In this exercise, the shear modulus of 12 crystals of space group Immm is calculated one at a time with PET-OMat-S in UPET until one comes within 4.00 GPa of 68.18 GPa. Earlier calculations give the mean nearest-neighbour distance of each candidate, listed in the table below.

| candidate | mean nearest-neighbour distance (Å) |
|---|---|
| TiNb2C3 | 2.209 |
| NiCuAg2Sn2 | 2.692 |
| Ga4InN5 | 2.125 |
| Al4InN5 | 2.032 |
| Zr2Hf2TiN5 | 2.239 |
| Sc2AlP3 | 2.577 |
| TbIrSi2 | 2.554 |
| Sc2AlN3 | 2.140 |
| Pt2Os | 2.714 |
| FeCo4 | 2.477 |
| YSc4N5 | 2.259 |
| ScMn2S3 | 2.577 |

To pick the next candidate, we use a trend seen in earlier results for crystals of space group Immm: a larger mean nearest-neighbour distance mostly comes with a lower shear modulus.

We start with FeCo4. Its shear modulus comes out as 76.41 GPa.

With the value above the target, TbIrSi2 is chosen for its larger mean nearest-neighbour distance of 2.554 Å. It yields 69.49 GPa.

This crystal matches the target of 68.18 GPa within the tolerance, so it is the one we were looking for.